Finding the biaxial strain in the (111) plane at which LaAlO3 (cubic perovskite) reaches a target density

This search varies the biaxial strain in the (111) plane for LaAlO3 (cubic perovskite) until its density comes within 0.02 g/cm³ of 6.40 g/cm³. Each run uses r2SCAN in the unnamed plane-wave code. Runs are possible only at -2, -1, 0, +1 and +2 %.

Starting at -1 %, the calculation returns 6.64 g/cm³. The value so far is too high. Since stretching a crystal usually lowers its density, the next run uses +1 %. It gives 6.44 g/cm³. The change points the right way but falls short. We continue to +2 % and get 6.34 g/cm³. The target, 6.40 g/cm³, falls between two neighbouring settings, +1 % and +2 %. Neither result lies within the tolerance, so no setting fits. +1 % comes nearest with 6.44 g/cm³. By linear interpolation, the target corresponds to about +1.4 %.